**Dependence of the band gap of GeSe (R3m) on thickness of a film with (11-20) faces**

A target band gap of 0.658 eV for GeSe (R3m), within 0.020 eV, is approached by varying the thickness of a film with (11-20) faces, with each run computed using PBEsol in Quantum ESPRESSO 7.5. The accessible settings were limited to 3.9, 7.8, 11.7 and 15.7 Å, and no intermediate values were considered.

The search is started at 15.7 Å, where 0.530 eV is obtained. The value from the first run at an extreme setting was found to be too low, which left settings on one side only. 7.8 Å was taken next and gave 0.653 eV. With this value, the target of 0.658 eV is reached within the tolerance after two runs, and the search was stopped.